Determination of the biaxial strain in the (0001) plane at which Zn3CdTe4 (P3m1) attains a specified mean nearest-neighbour distance

Calculations with bond-order in LAMMPS are carried out at several values of the biaxial strain in the (0001) plane until the mean nearest-neighbour distance of Zn3CdTe4 (P3m1) lies within 0.001 Å of 2.632 Å. Calculations are available at the following settings only: -2.4, -1.2, 0, +1.2 and +2.4 %.

A first run at -2.4 % gives 2.616 Å.
The value so far is too low. Since stretching a crystal usually moves its atoms apart, the next setting is -1.2 %, which gives 2.626 Å.
Linear estimation from the last two runs suggests -0.5 %. Taking the nearest available setting, 0 %, one obtains 2.631 Å.
This falls within the tolerance of the target, so the search ends.